**Search over the biaxial strain in the (001) plane for a target mean nearest-neighbour distance of MgNi3C (Pm-3m)**

For MgNi3C (Pm-3m), the biaxial strain in the (001) plane giving a mean nearest-neighbour distance of 2.034 Å (within 0.003 Å) is determined by a series of PBEsol runs in the unnamed plane-wave code. No settings other than -1, 0, +1 and +2 % were considered in the runs.

The first calculation, at 0 %, results in 2.042 Å. So far the value is too high. -1 % is tried next, since stretching a crystal usually moves its atoms apart. It gives 2.028 Å. Neither -1 % nor 0 %, adjacent among the available settings, gives a result within the tolerance, although the target of 2.034 Å lies between them. The closest result, 2.028 Å, is obtained for -1 %. The target would be reached at about -0.6 % on a linear estimate.